**Choosing the biaxial strain in the (0001) plane that gives ZrMoTeSe3 (P3m1) a target density of states near the Fermi level**

The density of states near the Fermi level of ZrMoTeSe3 (P3m1) is to be brought to 0.655 states/eV per atom, within 0.008 states/eV per atom, by choosing the biaxial strain in the (0001) plane. Calculations use rev-vdW-DF2 in Quantum ESPRESSO 7.5. Only the settings -2.4, -1.6, -0.8 and 0 % are available for calculation.

Starting at 0 %, the result is 0.503 states/eV per atom. A value that is too low at the end of the range leaves only one direction open. This was the case for the first run. The next run used -0.8 %. The calculation gave 0.570 states/eV per atom. Drawing a straight line through the last two runs gives about -1.81 %. At -1.6 %, the nearest available setting, the result is 0.624 states/eV per atom. A straight line through the last two runs reaches the target at about -2.06 %. The nearest available setting is -2.4 %, which gives 0.653 states/eV per atom. With 0.653 states/eV per atom, the run at -2.4 % meets the target of 0.655 states/eV per atom. The search used four runs.